This search asks which of 9 crystals of space group R3m that contain carbon reaches a Young's modulus of 271 GPa, within 6 GPa. The Young's modulus is computed for a single candidate at each step, with PET-OMat-S in UPET.

From earlier calculations we already know the formation energy of each candidate:

| candidate | formation energy (eV/atom) |
|---|---|
| In2CS | 0.2480 |
| ZrSiC2 | 0.0323 |
| VGaC2 | 0.4053 |
| Si2Ge3Sn2C | 0.4959 |
| VTlC2 | 0.9800 |
| HfMoSiC | -0.3901 |
| VInC2 | 0.6463 |
| Zr2W2C3 | -0.4891 |
| TaSiC2 | 0.0640 |

Among crystals of space group R3m that contain carbon, a higher formation energy has mostly gone with a lower Young's modulus in earlier results, which helps us decide what to try.

The search begins with Si2Ge3Sn2C, which gives 45 GPa.

Since the result is below the target, we pick a crystal with a lower formation energy, namely Zr2W2C3 (-0.4891 eV/atom). It gives 269 GPa.

With this result within the tolerance, we have found our crystal after two runs in total.